The search covers 15 crystals of 5 elements. Target: a mean nearest-neighbour distance of 2.32 Å, within 0.03 Å. Each run is one r2SCAN+rVV10 calculation in the unnamed plane-wave code for one candidate.

For every candidate, we already know the mean atomic mass:

| candidate | mean atomic mass (u) |
|---|---|
| BaSrCa2N2Cl2 (R3m) | 50.5 |
| ZrHfSiGeO8 (I-4) | 41.5 |
| KNaTaNbO6 (R3) | 43.2 |
| BaSr5GaBiO2 (P4/mmm) | 88.6 |
| Lu4ScAl2GaO12 (R3) | 53.0 |
| SrZrSnPbO6 (F-43m) | 60.1 |
| ZrTiSnPbO6 (R3m) | 56.1 |
| Sn3Pb3TeSe2S3 (Cm) | 113.3 |
| Ni2PdRuSi2Ge2 (Pm) | 65.8 |
| CdCu2SnTe2S2 (Fmm2) | 84.7 |
| Cu4SiGeSn2O12 (R3) | 39.2 |
| MnCrAl2Cl4O4 (Fmm2) | 30.6 |
| TaNbW2Se4S4 (P-6m2) | 90.5 |
| Al3In3Bi3As2P (Cm) | 102.8 |
| Co3Mo3Si2GeSn (Pm) | 71.2 |

In crystals of 5 elements, mean atomic mass and mean nearest-neighbour distance mostly rise together: a higher mean atomic mass goes with a larger mean nearest-neighbour distance. Earlier results show this, and we use it here. We calculate Al3In3Bi3As2P first. It gives 2.53 Å. This is too high. So the next crystal should have a lower mean atomic mass. We take BaSr5GaBiO2, with mean atomic mass 88.6 u. It gives 2.77 Å. The result for BaSr5GaBiO2 moved away from the target. This goes against the rule of thumb. So mean atomic mass is not all that counts. The search goes on. Since the result is too high, we choose a crystal with a lower mean atomic mass. This is Lu4ScAl2GaO12, at 53.0 u. Its result is 1.99 Å. A straight line through the last two results reaches the target at a mean atomic mass near 68.1 u. The closest candidate still left is Ni2PdRuSi2Ge2 (65.8 u), which gives 2.35 Å. That matches the target. The search stops here.